The question here is which strain along [001] under uniaxial stress brings the density of PdPtTe2 (Pmmm) to 8.811 g/cm³, within 0.004 g/cm³. We answer it with PBEsol calculations in VASP. Runs are possible at -1.5, 0, +1.5 and +3 %, and at no other settings.

The first run, at −1.5 %, gives 8.759 g/cm³. The opening run sat at one end of the range of settings, and its value was too low. With only one direction left to explore, we move to 0 %, which produces 8.782 g/cm³. A straight line through the last two runs reaches the target at about +1.9 %. The nearest available setting is +1.5 %, which gives 8.811 g/cm³. This is close enough to the target of 8.811 g/cm³, and the search stops.